Screening films that contain aluminium for a specified band gap

The question is which of 9 films that contain aluminium reaches a band gap of 2.9 eV to within 0.1 eV. Candidates are calculated one after another with PBE in Quantum ESPRESSO 7.5. Earlier calculations give the following values of mean nearest-neighbour distance for the candidates.

<table>
<tr><th>candidate</th><th>crystal structure</th><th>film</th><th>mean nearest-neighbour distance (Å)</th></tr>
<tr><td>Al3Ga2As5(11-20)</td><td>R3m</td><td>8.1 Å</td><td>2.4633</td></tr>
<tr><td>Mn2ZnAl(110)</td><td>P4/mmm</td><td>3.9 Å</td><td>2.6094</td></tr>
<tr><td>YAl2InN4(11-20)</td><td>P3m1</td><td>8.5 Å</td><td>1.9445</td></tr>
<tr><td>InAlN2(010)</td><td>Pmn2_1</td><td>11.8 Å</td><td>1.9619</td></tr>
<tr><td>TaAlO4(110)</td><td>I4_1md</td><td>6.9 Å</td><td>1.8843</td></tr>
<tr><td>TaAl(11-20)</td><td>R-3m</td><td>7.3 Å</td><td>2.7864</td></tr>
<tr><td>MnAlCoCu(110)</td><td>P4mm</td><td>8.3 Å</td><td>2.4737</td></tr>
<tr><td>LaAlO3(100)</td><td>I4/mcm</td><td>8.1 Å</td><td>1.9794</td></tr>
<tr><td>AlAg(11-20)</td><td>R-3m</td><td>5.9 Å</td><td>2.6664</td></tr>
</table>

Within films that contain aluminium, the mean nearest-neighbour distance and the band gap have so far tended to move in opposite directions, those with a larger mean nearest-neighbour distance mostly having a smaller band gap. This informs the selection. The calculation of AlAg(11-20), as first candidate, yields 0.0 eV. This is too low, so a crystal with a smaller mean nearest-neighbour distance is taken next: LaAlO3(100), with 1.9794 Å. It gives 3.7 eV. This is too high, so a crystal with a larger mean nearest-neighbour distance is taken next: Al3Ga2As5(11-20), with 2.4633 Å. It gives 1.1 eV. After three runs, the search was stopped. The selection rule, applied to the data collected, places the required mean nearest-neighbour distance between 1.9794 Å and 2.4633 Å. No untried candidate lies within these bounds. Nearest result: LaAlO3(100), with 3.7 eV.